Which strain along [110] under uniaxial stress gives MgS (rock salt) a transverse strain of 0.886 %? A deviation of up to 0.080 % is accepted. The transverse strain is calculated with SevenNet-0 in SevenNet. The available settings are -3, -1.5, +1.5 and +3 %. No others can be computed.

Start at +1.5 %. This gives −0.406 %.

The result is too low, and a crystal that is stretched in one direction usually shrinks across it. So −1.5 % is the next setting. It yields 0.434 %.

Assuming a straight line through the last two runs, the target falls at about −3.1 %. The nearest setting, −3 %, gives 0.897 %.

That is within the tolerance, so no further run is needed. Total: three runs.

All runs described above appear below, in order.

| strain (%) | transverse strain (%) |
|---|---|
| 1.5 | −0.406 |
| −1.5 | 0.434 |
| −3 | 0.897 |